### Searching crystals that contain gallium for a chosen band gap

Our task is to find a crystal. It should have a band gap of 0.92 eV, within 0.07 eV. The candidates are 12 crystals that contain gallium, and we calculate them one by one with PBE in VASP.

We already know the volume per atom for every candidate from earlier calculations. Here they are.

| candidate | volume per atom (Å³) |
|---|---|
| Al2Ga2GeO8 (Cm) | 10.785 |
| AlGa2In3Cu6O12 (P-31m) | 12.645 |
| CaGa2P2 (P6_3/mmc) | 21.437 |
| LiGaC (P6_3/mmc) | 12.587 |
| Al5Ga3Au4 (P-43m) | 18.776 |
| AlGaBP3 (Imm2) | 17.558 |
| Sc2GaIn2N5 (R3m) | 11.793 |
| ScAlGaN3 (Imm2) | 10.002 |
| Al2Ga5As5P2 (R3m) | 22.841 |
| Ga2In2SbP3 (Cmm2) | 25.785 |
| Ga4In4Sb7As (Pm) | 32.459 |
| Ga2CS (R3m) | 16.590 |

For crystals that contain gallium, a larger volume per atom mostly goes with a smaller band gap. Earlier results show this. It helps us pick the next candidate.

Our first choice is Al2Ga2GeO8. For it we obtain 2.73 eV. The result is above what we want. We turn to Ga2In2SbP3, which has a larger volume per atom of 25.785 Å³. Its calculation gives 0.00 eV. A straight line through the last two results puts the target at a volume per atom of about 20.730 Å³. Of the remaining candidates, CaGa2P2 comes nearest (21.437 Å³), and it gives 0.16 eV. This result is too low. So we pick a crystal with a smaller volume per atom. We choose Ga2CS, whose volume per atom is 16.590 Å³. It gives 0.92 eV. This is the crystal we were looking for. The search stops here.